The biaxial strain in the (11-20) plane is adjusted until the density of CdZnS2 (P3m1) lies within 0.010 g/cm³ of 4.384 g/cm³. Each run uses PBEsol as implemented in GPAW 26.7.0. Runs could be carried out at 0, +1.5, +3 and +4.5 % and at no other setting.

Starting at +3 %, the calculation returns 4.459 g/cm³.

The value obtained so far was too high. It is known that stretching a crystal usually lowers its density. The next run therefore used +4.5 %, on the side this points to. It gave 4.382 g/cm³.

The target was 4.384 g/cm³, and this result lies within the tolerance. The search therefore ends.